Search among crystals with the cubic Laves structure for a specified maximum zone-centre phonon frequency without LO shift

Among 11 crystals with the cubic Laves structure, one is sought whose maximum zone-centre phonon frequency without LO shift equals 407.6 cm⁻¹ to within 8.0 cm⁻¹. Calculations with SevenNet-0 in SevenNet are made for a single candidate at a time. The volume per atom of each candidate is known from earlier calculations and is listed below.

```
candidate  volume per atom (Å³)
KP2                      19.139
ZrFe2                    14.597
MgAu2                    19.726
Co2W                     12.171
MgRu2                    16.135
Au2Pb                    22.276
ZrCo2                    13.846
MgCu2                    14.442
Li2Mg                    19.715
TaCo2                    12.712
Co2Mo                    12.240
```

For crystals with the cubic Laves structure, previous results indicate that the maximum zone-centre phonon frequency without LO shift is mostly lower where the volume per atom is larger, and the search makes use of this. KP2 is taken first, and its maximum zone-centre phonon frequency without LO shift is 207.7 cm⁻¹. Since the result is below the target, Co2W is chosen next for its smaller volume per atom of 12.171 Å³. Its result is 402.3 cm⁻¹. This is the crystal that was sought, and the search ends here.